Using GPAW with r2SCAN+D3(BJ), we calculate the ionisation energy of one candidate at a time until one of the 16 films that contain gallium comes within 0.070 eV of 5.312 eV. The crystal structures were relaxed beforehand with a different method, PBE. For each candidate, the band gap is known from previous calculations. We list these values first.

| candidate | crystal structure | film | band gap (eV) |
|---|---|---|---|
| GaN(001) | rock salt | 8.5 Å | 0.593 |
| AlGa2As3(010) | Imm2 | 18.3 Å | 1.262 |
| Al5Ga5As6P4(11-20) | – | 10 Å, P at the surface | 1.153 |
| Al2GaP2N(100) | I-4m2 | 7.3 Å | 1.262 |
| GaIn2As3(11-20) | P3m1 | 6.4 Å | 0.745 |
| Ga2O3(100) | C2/m | 12.1 Å | 2.593 |
| Ga2S3(11-20) | R-3c | 6.2 Å | 1.554 |
| Ga4BiSbP2(11-20) | – | 8 Å, Bi at the surface | 1.202 |
| GaSb(110) | zinc blende | 8.8 Å | 0.751 |
| AlGaTlP3(010) | Imm2 | 8.0 Å | 1.394 |
| GaInAs2(11-20) | P3m1 | 6.3 Å | 1.121 |
| Ga2Se3(010) | Cc | 18.0 Å | 1.591 |
| GaAlAs2(11-20) | – | 10 Å, As at the surface | 1.149 |
| GaAlN2(11-20) | P3m1 | 6.3 Å | 2.640 |
| GaCuSe2(110) | I-42d | 8.0 Å | 1.252 |
| LiGaSe2(11-20) | R3m | 4.1 Å | 3.019 |

The search is guided by a trend seen in earlier results for films that contain gallium, where a larger band gap mostly goes with a higher ionisation energy.

Our first calculation is for Ga2S3(11-20), with a result of 6.459 eV.

That is too high, so we turn to a crystal with a smaller band gap: GaN(001), with 0.593 eV. It gives 4.904 eV.

A linear estimate from the last two results points to a band gap near 0.845 eV. The closest remaining candidate is GaSb(110) (0.751 eV), which gives 4.787 eV.

This is a reminder that band gap is only a guide. The result for GaSb(110) went the wrong way, and the search goes on. We fell short, so next comes AlGa2As3(010), whose band gap of 1.262 eV is larger. Its result is 5.377 eV.

That is within the tolerance, so this crystal is the one we wanted.